The question is which pressure gives Zn3GaInO6 (R3m) a lattice parameter a of 3.285 Å, within 0.006 Å. It was answered by calculations with SevenNet-l3i5 in SevenNet. Bear in mind that we can only look at 0, 5, 10 and 15 GPa, since those are the settings for which runs can be done here.

A first calculation at 15 GPa yields 3.242 Å. The value so far is too low. Since pressure usually shortens the lattice parameters, the next setting to try is 10 GPa, which gives 3.269 Å. From the last two runs, a linear estimate places the target at about 7.0 GPa. At 5 GPa, the closest available setting, the result is 3.300 Å. The search ends without a match. Settings 5 GPa and 10 GPa sit next to each other and bracket the target of 3.285 Å, yet both miss it by more than the tolerance. Of the two, 5 GPa comes closest at 3.300 Å, and linear interpolation puts the target at roughly 7.4 GPa.